Using GPAW 26.7.0 with PBE+D3(BJ), we search for the pressure at which the density of Ta3SeI7 (P6_3mc) equals 8.4 g/cm³ within 0.1 g/cm³. The runs are restricted to 0, 2, 4 and 8 GPa, and no other settings can be used.

Starting at 2 GPa, we obtain 8.0 g/cm³. Our value is too low. It is known that pressure raises the density, so the search continues with 4 GPa. This gives 8.3 g/cm³. The run at 4 GPa gives 8.3 g/cm³, close enough to 8.4 g/cm³. The search is complete after two runs.